This search looks among 11 crystals that contain rubidium for one whose band gap equals 1.11 eV, within 0.20 eV. Candidates are calculated one after the other with HSE06 in VASP. Before these calculations, the structures had been relaxed with a different method, PBEsol. The following table gives the mean atomic mass of every candidate, which is known in advance.

\begin{tabular}{lr}
\hline
candidate & mean atomic mass (u) \\
\hline
Rb2MnF4 (I4/mmm) & 43.1 \\
RbLaO2 (R-3m) & 64.1 \\
RbHfCu3Se4 (P-43m) & 85.6 \\
RbMnF3 (cubic perovskite) & 39.5 \\
Rb2Hf2Au2PN3 (Fmm2) & 99.5 \\
RbAlO2 (Fd-3m) & 36.1 \\
CsRbSb2O6 (Fm-3m) & 55.8 \\
Rb2SnBr4Cl2 (I4/mmm) & 75.6 \\
RbAuSe (Cmcm) & 120.5 \\
CsRbSnI4Br2 (I-4m2) & 111.6 \\
CsRbSnF6 (P3m1) & 50.1 \\
\hline
\end{tabular}

In earlier results for crystals that contain rubidium, the band gap mostly falls as the mean atomic mass rises, so that a higher mean atomic mass goes with a smaller band gap. The candidates are chosen accordingly. The first candidate is Rb2MnF4, with a calculated band gap of 4.95 eV. Because the value is too high, the search turns to RbHfCu3Se4, which has a higher mean atomic mass (85.6 u). The calculation gives 2.33 eV. By a straight line through the two latest results, the target lies near a mean atomic mass of 105.4 u. So next is Rb2Hf2Au2PN3, at 99.5 u: 1.19 eV. This value matches 1.11 eV within the tolerance, so this crystal is the one that was looked for.